Locating the target density in a screen of crystals of two elements

Goal: find which of 12 crystals of two elements has a density of 3.5 g/cm³, within 0.2 g/cm³. Candidates are calculated one at a time with PBE in the unnamed plane-wave code. Known mean atomic masses of the candidates:

```
candidate  structure  mean atomic mass (u)
BaTe           P-6m2                 132.5
Cd2C          P6/mmm                  78.9
Al2O3           Pbcn                  20.4
Sn3Se2          P31m                 102.8
BaRe            R-3m                 161.8
MgB2          P6/mmm                  15.3
Si4Cl            R3m                  29.6
Be3Bi         P6_3/m                  59.0
SiN           P4/nmm                  21.0
Mo2Si5          R-3m                  47.5
BiF3       ReO3 type                  66.5
Sr2Y          P6/mmm                  88.0
```

For crystals of two elements, earlier results link a higher mean atomic mass mostly to a higher density. The next candidate is chosen accordingly.

Run 1, Si4Cl: 2.4 g/cm³.

This is too low, so next is a crystal with a higher mean atomic mass: Mo2Si5, with 47.5 u. It gives 3.4 g/cm³.

Mo2Si5 meets the target with 3.4 g/cm³, after two runs.